The search concerns which of 12 crystals that contain arsenic has a minimum optical phonon frequency of 93.5 cm⁻¹ to within 5.0 cm⁻¹. Candidates are evaluated one by one using LDA in the unnamed code. Values of the bulk modulus from earlier calculations are given below for all candidates.

```
candidate       structure  bulk modulus (GPa)
Al3AsP2              P3m1               84.93
AlGa3SbAs3           Pmm2               68.89
CuGeAs       half-Heusler              104.09
Al3BAs4             P-43m               86.83
Ga2In3As2P3          Imm2               72.09
Zn2AsBr               R3m               41.59
GaNiAs       half-Heusler              132.95
BaBiAsO6             P312              100.52
CaBiAsO6             P312              113.36
PtGeAs       half-Heusler              143.78
ZrHfAs3Se            P4mm              128.02
Ta2AsP               Imm2              213.00
```

Candidates are selected on the basis that, for crystals that contain arsenic, earlier results mostly link a higher bulk modulus with a higher minimum optical phonon frequency.

Ta2AsP is calculated first and gives 133.3 cm⁻¹.

The value exceeds the target, so a candidate with a lower bulk modulus is chosen. For PtGeAs (143.78 GPa), 165.8 cm⁻¹ is obtained.

For PtGeAs, the deviation from the target increases rather than decreases, which shows that the bulk modulus is not all that matters. The search proceeds. A lower bulk modulus is sought next because the value is too high, and AlGa3SbAs3, with a bulk modulus of 68.89 GPa, gives 54.8 cm⁻¹.

A linear estimate from the last two results puts the target near a bulk modulus of 95.00 GPa. The nearest remaining candidate, BaBiAsO6, with 100.52 GPa, yields 96.2 cm⁻¹.

With this value, the target of 93.5 cm⁻¹ is reached, and this crystal was taken as the answer after four runs.